At which biaxial strain in the (001) plane does the volume per atom of CdSn3S4 (Pm-3m) come to 23.268 Å³, to within 0.040 Å³? We answer this question with MACE-MPA-0 calculations in MACE 0.3.16. Calculations are available only at the following settings: -2.4, -1.6, -0.8 and 0 %.

The first run, at 0 %, gives 24.094 Å³.

As the value found so far is too high and stretching a crystal usually gives it more volume, the search continues with -1.6 %. The result at this setting is 23.563 Å³.

A straight line through the last two runs reaches the target at about -2.49 %. The nearest available setting is -2.4 %, which gives 23.296 Å³.

The target of 23.268 Å³ is reached at -2.4 %, where the value is 23.296 Å³. The search took three runs in total.